### Finding the biaxial strain in the (001) plane that gives CoNi3Si2Ge2 (Pm) a chosen mean nearest-neighbour distance

I want to find the biaxial strain in the (001) plane at which CoNi3Si2Ge2 (Pm) has a mean nearest-neighbour distance of 2.2938 Å, within 0.0008 Å. For this I use PBEsol in VASP 6.6.1. For this question I work with the settings 0, +0.75, +1.5 and +2.25 % only, because those are the ones at which a run can be done.

My first calculation is at 0 %. It gives 2.2885 Å. The current result is too low. I use the fact that stretching a crystal usually moves its atoms apart, so +0.75 % is the natural next step. It gives 2.2937 Å. This is near enough to 2.2938 Å, and the search is finished.